This search asks which of 11 crystals of space group P3m1 that contain sulfur has a maximum zone-centre phonon frequency without LO shift of 278.14 cm⁻¹ to within 6.00 cm⁻¹. Candidates are calculated one by one with PET-OMAD-S, using UPET. Here are the mean nearest-neighbour distances of the candidates, from calculations done before.

| candidate | mean nearest-neighbour distance (Å) |
|---|---|
| CdPb2SeS2 | 2.848 |
| Cd3Hg3SeS5 | 2.541 |
| AuBiS2 | 2.567 |
| Mg2Zn3Hg3S8 | 2.400 |
| Cd3TeSeS | 2.606 |
| MgCd2TeS2 | 2.556 |
| CdHgTeS | 2.610 |
| Zn6CdHgS8 | 2.350 |
| Zn2Cd4TeS5 | 2.446 |
| Mg3Zn3TeS5 | 2.380 |
| CdHg3TeS3 | 2.564 |

For crystals of space group P3m1 that contain sulfur, earlier results suggest that as the mean nearest-neighbour distance rises, the maximum zone-centre phonon frequency without LO shift tends to fall. That helps in choosing which candidate to try.

1. For CdHgTeS, the first candidate, the maximum zone-centre phonon frequency without LO shift is 236.92 cm⁻¹.
2. Since the value is too low, we move to Cd3Hg3SeS5, which has a smaller mean nearest-neighbour distance (2.541 Å). The result is 289.43 cm⁻¹.
3. A straight line through the last two points reaches the target at a mean nearest-neighbour distance near 2.556 Å. The best match left is MgCd2TeS2, with a mean nearest-neighbour distance of 2.556 Å, which gives 297.46 cm⁻¹.
4. The rule of thumb fails for MgCd2TeS2, whose result lies further from the target. So the mean nearest-neighbour distance is only part of the story, and we go on. We need a lower value, so we choose AuBiS2 with its larger mean nearest-neighbour distance of 2.567 Å. It gives 271.15 cm⁻¹.
5. The result is below the target. Next is CdHg3TeS3, with a smaller mean nearest-neighbour distance of 2.564 Å, which gives 281.31 cm⁻¹.

This is the crystal we were after, which ends the search after five runs.